Exercise: screening crystals of space group Imm2 for a chosen Fermi velocity

Using LAK in VASP, I calculate the Fermi velocity of 8 crystals of space group Imm2 one by one until one comes to 5.43 ×10⁵ m/s, within 0.06 ×10⁵ m/s. For the structures themselves I relied on a prior relaxation with PBE.

The following table gives the known mean atomic mass of every candidate.

| candidate | mean atomic mass (u) |
|---|---|
| TaWN2 | 98 |
| FeNiPt | 103 |
| TaMoN2 | 76 |
| WMoN2 | 77 |
| VWN2 | 66 |
| AlWN2 | 60 |
| CrWN2 | 66 |
| FePdPt | 119 |

Among crystals of space group Imm2, earlier results show that a higher mean atomic mass mostly comes with a higher Fermi velocity. So I use the mean atomic mass to decide which candidate to try. My first calculation is for VWN2, which gives 3.84 ×10⁵ m/s. Too low. The next candidate should have a higher mean atomic mass, so I pick TaWN2 (98 u), which gives 5.42 ×10⁵ m/s. It matches the target of 5.43 ×10⁵ m/s within the tolerance, so this is the crystal I was looking for.